The biaxial strain in the (010) plane at which LaLuTaNbO8 (P2) reaches a given volume per atom

The runs below search for the biaxial strain in the (010) plane that gives LaLuTaNbO8 (P2) a volume per atom of 12.63 Å³, allowing 0.02 Å³ either way. They were done with r2SCAN in VASP 6.6.1. Calculations exist at -2, -1, 0, +1 and +2 %. Settings in between were not run.

Starting at 0 %, the calculation gives 12.87 Å³.
So far the value is too high. It is known that stretching a crystal usually gives it more volume. This points to -2 % as the next setting, and the run there gives 12.62 Å³.
The result is within the tolerance, so the search stops here.